**Searching crystals that contain nitrogen for a target effective electron mass**

Which of 11 crystals that contain nitrogen had an effective electron mass of 0.259 mₑ, within 0.030 mₑ? To find out, we calculated the effective electron mass of one candidate at a time, using PBEsol in GPAW.

We began by looking up the band gap of each candidate, which earlier calculations had already provided. These values are collected here.

| candidate | structure | band gap (eV) |
|---|---|---|
| Zr2Si2GeSnN8 | Pm | 1.5 |
| Y2Sc2InN5 | P1 | 0.7 |
| SiGe3Sn2N8 | Cm | 1.2 |
| ZnAl2SnN4 | Pm | 0.8 |
| Hf5SiN8 | F-43m | 1.0 |
| SiGe5N8 | F-43m | 1.9 |
| Na2PNO6 | Pm | 3.1 |
| Cs2PNO6 | Pm | 3.0 |
| NaGeNO | Pca2_1 | 3.0 |
| ZrSi2GeN4O2 | P1 | 3.3 |
| Si3Ge2CN8 | Pm | 1.5 |

We used a trend seen in earlier results for crystals that contain nitrogen: those with a larger band gap mostly had a larger effective electron mass. This guided which candidate we picked. The search started with Na2PNO6. The calculation gave 1.012 mₑ. Since the value was too high, the next candidate needed a smaller band gap. We took Hf5SiN8 (1.0 eV), which gave 0.267 mₑ. This crystal met the target of 0.259 mₑ within the tolerance, so we stopped.